My aim was to find the strain along [111] under uniaxial stress for which the mean nearest-neighbour distance of LuBi (rock salt) comes to 3.0267 Å with an accuracy of 0.0004 Å. I did this with PBEsol+D3(BJ) in GPAW. Runs were possible only at -0.8, 0, +0.8 and +1.6 %, so I had to choose from these values.

My first run, at 0 %, gave 3.0209 Å. Because stretching a crystal usually moves its atoms apart, and my value was too low, I tried +1.6 % next and obtained 3.0265 Å. Because this result is within the tolerance of the target, I did not need any further runs.